# Search for a given volume per atom in crystals of space group R3m

Aim: among 11 crystals of space group R3m, find one with a volume per atom of 9.957 Å³, within 0.700 Å³. Candidates are calculated one by one with PBEsol+D3 in SIESTA 5.4.2.

Each candidate's mean atomic mass is known beforehand and listed below.

```
candidate  mean atomic mass (u)
Hg5Se2S3                    126
Al2Ga3P5                     42
ZnSiN2                       30
Ga2SeS                       63
Al2TeSe                      65
In2SeS                       85
Al2O3                        20
Al4SbAsP2                    46
Cd5Se2S3                     82
Ga4Se3S                      68
Zn5Se2S3                     58
```

The choice is guided by earlier results for crystals of space group R3m: a higher mean atomic mass has mostly come with a larger volume per atom.

1. First candidate: Ga2SeS, with a volume per atom of 22.515 Å³.
2. To come down, the next choice is Al2O3, whose mean atomic mass of 20 u is lower. It gives 9.052 Å³.
3. Linear estimate: a mean atomic mass of about 23 u. Nearest remaining candidate ZnSiN2 (30 u), result 10.329 Å³.

This crystal is the one the search was looking for.